GaInS2 (R3m): adjusting number of layers to reach a given minimum direct gap

The task in this entry is to find the number of layers at which the minimum direct gap of GaInS2 (R3m) comes to 2.0 eV, with a tolerance of 0.1 eV. I use HSE06@PBE in GPAW. The structures used here had been relaxed beforehand with PBE+D3(BJ), not with the method of the calculations themselves. I can only run calculations at the following settings: 1, 2, 3 and 4 layers.

Beginning with 4 layers, I get 1.7 eV. I began at an extreme setting, and the value came out too low. That leaves the settings on a single side, and of these I take 3 layers next. The result is 2.0 eV. This meets the target of 2.0 eV within the tolerance, so no further run is needed.